**Worked example: the pressure at which Cu2O (Pn-3m) reaches a given lattice parameter a**

For Cu2O (Pn-3m) we seek the pressure that brings its lattice parameter a to 4.1970 Å, allowing a tolerance of 0.0030 Å. The calculations are run with r2SCAN in VASP. We are restricted to the settings 0, 2, 4 and 6 GPa, since runs are possible at these and at no others.

The first run, at 0 GPa, gives 4.2577 Å. It is known that pressure usually shortens the lattice parameters. With the present result too high, that points us towards 2 GPa, and the calculation there gives 4.2361 Å. From a linear estimate, about 5.6 GPa should hit the target. The closest available setting is 6 GPa, and its result is 4.1980 Å. The value is now close enough to 4.1970 Å, and no further runs are needed.